A search among single layers for a given electron affinity

Among 12 single layers, we look for an electron affinity of 3.96 eV, within 0.10 eV, and run LDA in GPAW on one candidate at a time. The crystal structures stem from an earlier r2SCAN relaxation.

The following table collects the band gap of the candidates, taken from earlier calculations.

| candidate | band gap (eV) |
|---|---|
| CdI2 | 2.51 |
| CdBr2 | 3.27 |
| Bi2Sb2Te4SeS | 0.60 |
| W2Te3S | 1.06 |
| GeSnSe4 | 0.19 |
| Al3Se2S | 1.87 |
| CdCl2 | 3.88 |
| SbAsO4 | 3.75 |
| WMo2Se6 | 1.43 |
| ZrSnS4 | 0.22 |
| PbO | 2.59 |
| ZrHfSn2Se8 | 0.55 |

Earlier work on single layers shows the electron affinity mostly falling as the band gap rises, so candidates with a larger band gap are expected to have a smaller electron affinity. The search starts with WMo2Se6 and yields 4.13 eV. Too high. The next candidate, Al3Se2S, has a larger band gap (1.87 eV) and yields 4.19 eV. Contrary to the rule of thumb, Al3Se2S takes the value further from the target. The band gap alone does not decide the outcome, and we continue. Since the value lies above the target, we choose a larger band gap and calculate CdI2 (2.51 eV), which gives 3.91 eV. That matches the target of 3.96 eV, and the search stops after three runs.